## Screening crystals of two elements by volume per atom

Among 14 crystals of two elements, we want one whose volume per atom is 13.8 Å³, within 0.6 Å³. The volume per atom is calculated for each candidate in turn, with PBEsol0 in VASP. Each candidate's mean atomic mass is known beforehand and is listed here.

```
candidate,mean atomic mass (u)
ZnS (zinc blende),48.7
HgS (zinc blende),116.3
BAs (zinc blende),42.9
GaSb (zinc blende),95.7
CdSe (zinc blende),95.7
PbS (rock salt),119.6
SiC (zinc blende),20.0
BeTe (zinc blende),68.3
ZnSe (zinc blende),72.2
HfC (rock salt),95.3
MoP (WC type),63.5
CdO (rock salt),64.2
InTe (rock salt),121.2
HgS (WC type),116.3
```

Earlier results for crystals of two elements show that a higher mean atomic mass mostly goes with a larger volume per atom. We use that to guide the choice. Our first run is on CdSe, which gives 28.0 Å³. Too high. Next is SiC, whose mean atomic mass is lower at 20.0 u, and it gives 10.2 Å³. A straight line through the last two results puts the target at a mean atomic mass of about 35.3 u. Of the crystals left, BAs comes nearest, at 42.9 u, and it gives 13.4 Å³. The search is done, since this crystal is the match. Total: three runs.